Tuning the density of TiMoTe4 (P-6m2) by biaxial strain in the (0001) plane

This search concerned the biaxial strain in the (0001) plane needed for TiMoTe4 (P-6m2) to reach a density of 6.60 g/cm³, within 0.03 g/cm³. The density was calculated with rev-vdW-DF2, using Quantum ESPRESSO 7.5. Runs were possible at -3, -1.5, 0, +1.5 and +3 % and at no intermediate or further settings.

The first value obtained, at −3 %, was 7.11 g/cm³.

At this stage the result was too high. It is known that stretching a crystal usually lowers its density, so the search moved to 0 %. There the value was 6.88 g/cm³.

Drawing a straight line through the last two results placed the target near +3.7 %. The closest setting available was +3 %, and it gave 6.60 g/cm³.

This met the target within the tolerance, which concluded the search.